The question was at which strain along [010] under uniaxial stress the effective electron mass of TiO2 (C2/m) would be 1.955 mₑ, with a tolerance of 0.020 mₑ. It was answered by runs with PBEsol in VASP. The runs were restricted to the following settings: -1.5, 0, +0.75 and +1.5 %.

Starting at +1.5 %, the calculation returned 2.208 mₑ. At the outermost setting, the first run had returned a value above the target. The search continued on the one remaining side with +0.75 %, which gave 2.093 mₑ. A straight line through the last two runs reached the target at about −0.15 %. The nearest available setting, 0 %, gave 2.023 mₑ. The direction was right but the step too short, and a run further on, at −1.5 %, followed, giving 1.907 mₑ. No setting met the tolerance. The target of 1.955 mₑ fell between the results for the neighbouring settings −1.5 % and 0 %, yet both missed it. −1.5 % came closest, at 1.907 mₑ. Linear interpolation between the two placed the target at about −0.88 %.